Search among films that contain oxygen for a target electron affinity

Which of 14 films that contain oxygen has an electron affinity of 4.7 eV within 0.1 eV? Candidates are calculated one after the other with PBEsol in Quantum ESPRESSO 7.5.

Values of band gap for each candidate, from earlier calculations, are listed below.

| candidate | crystal structure | film | band gap (eV) |
|---|---|---|---|
| ZrHfSO3(010) | – | 10 Å, S at the surface | 2.347 |
| LiAlO2(11-20) | R-3m | 9.8 Å | 3.530 |
| HfSiO4(110) | I4_1/amd | 11.6 Å | 4.604 |
| KTcO4(001) | I4_1/a | 6.3 Å | 3.489 |
| AlHO2(001) | Pa-3 | 7.1 Å | 4.068 |
| ZnSnO3(0001) | R-3 | 14.0 Å | 1.854 |
| NbGaO4(110) | C2/m | 10.8 Å | 3.399 |
| CaMgO4(001) | P2_1/c | 10.3 Å | 3.076 |
| ZrCu2WO6(11-20) | R-3 | 10.4 Å | 0.956 |
| ZrHfO4(110) | I4_1/a | 5.4 Å | 2.898 |
| TiO2(110) | – | 8 Å, O at the surface | 2.584 |
| NaAlO2(11-20) | R-3m | 8.6 Å | 3.079 |
| MgV2O6(110) | C2/m | 13.0 Å | 2.217 |
| NbAlO4(010) | P2_12_12 | 7.4 Å | 2.343 |

In earlier results for films that contain oxygen, band gap and electron affinity mostly change in opposite directions. Candidates are chosen accordingly.

1. For MgV2O6(110), the first candidate, the calculated electron affinity is 5.2 eV.
2. Since the value is above the target, TiO2(110) is chosen next for its larger band gap of 2.584 eV. It yields 4.4 eV.
3. Fitting a straight line to the last two points, the target corresponds to a band gap near 2.446 eV. ZrHfSO3(010), at 2.347 eV, is the nearest candidate left and yields 4.6 eV.

The result matches the target, which identifies this crystal as the one sought and ends the search.